### Screening of crystals that contain silicon for a given formation energy

This report covers a search among 15 crystals that contain silicon for a formation energy of -2.6749 eV/atom within 0.1000 eV/atom. Each candidate is calculated separately with MACE-MPA-0 in MACE.

Table of mean nearest-neighbour distances for all candidates, taken from earlier calculations:

| candidate | mean nearest-neighbour distance (Å) |
|---|---|
| Li2CdSiS4 (I-4) | 2.278 |
| Ga2SiGeO7 (Cm) | 1.730 |
| Si11Ge (Pmm2) | 2.369 |
| SiO2 (P3_221) | 1.626 |
| TiSi2GeO8 (C2) | 1.660 |
| BeSiCO (Amm2) | 1.749 |
| Si3N4 (P31c) | 1.738 |
| Zr2HfTiSi4 (Pmm2) | 2.672 |
| MgCdSi2As2P2 (C2) | 2.380 |
| Si5Sn (P2/m) | 2.411 |
| Na2SiSnCO7 (P2_1/m) | 1.665 |
| LaMnSi (P4/nmm) | 2.642 |
| Si4Ge3Sn4C5 (Pm) | 2.085 |
| Si2GeC3 (P3m1) | 1.913 |
| HfTiSi2 (Pmc2_1) | 2.512 |

In earlier results for crystals that contain silicon, mean nearest-neighbour distances and formation energies mostly moved in the same direction: a larger mean nearest-neighbour distance, a higher formation energy. This trend guides the selection here. Starting with Si2GeC3, the calculated formation energy is -0.0408 eV/atom. This is too high, so a crystal with a smaller mean nearest-neighbour distance is next: SiO2, with 1.626 Å. It gives -2.9727 eV/atom. A straight line through the two latest points meets the target near a mean nearest-neighbour distance of 1.655 Å, so TiSi2GeO8 (1.660 Å) is chosen. Result: -2.7119 eV/atom. This crystal meets the target, and no further candidates need to be checked.